# Picking out one of the crystals of 5 elements by its formation energy

The question is which of 11 crystals of 5 elements has a formation energy of -1.28 eV/atom, within 0.10 eV/atom. The formation energy is calculated for one candidate at a time with PBEsol in VASP.

The table below gives the mean atomic mass of each candidate, which is already available.

| candidate | structure | mean atomic mass (u) |
|---|---|---|
| BaZrHfPbO6 | I-4 | 71 |
| Rb2Se2SN2O3 | Pm | 44 |
| LiZnPTe2Se2 | C2 | 74 |
| Al8CoNiPt2Ru4 | I4/mmm | 70 |
| Cu2HgSiTe3Se | Cm | 102 |
| CsRbKCrF6 | F-43m | 42 |
| Mg2Ag4GeSnSe8 | C2 | 81 |
| AlIn2Si3C3N3 | P31m | 35 |
| Al6Ag2As3PTe4 | Fmm2 | 71 |
| Hf2Ti3SiCN3 | Imm2 | 58 |
| Zn3SnTeSe2S | Pmm2 | 79 |

Among crystals of 5 elements, earlier results indicate that a higher mean atomic mass usually goes with a higher formation energy. That trend is used to guide the search.

Starting with Zn3SnTeSe2S, the calculation gives -0.34 eV/atom. That is too high, so the next candidate should have a mean atomic mass that is lower: Hf2Ti3SiCN3, with 58 u. It gives -1.27 eV/atom. That matches the target of -1.28 eV/atom, and the search ends after two runs.